The task is to find the biaxial strain in the (010) plane that brings the volume per atom of Si2GeO6 (C222) to 14.974 Å³, within 0.010 Å³, using PBEsol in GPAW. Our options for the calculation are 0, +1, +2 and +3 %. Any answer has to be one of these.

First we try 0 %, which gives 14.865 Å³.

So far the result is too low. We know that stretching a crystal usually gives it more volume. That points us to +1 %, which comes out at 14.969 Å³.

That is within the tolerance, so we stop.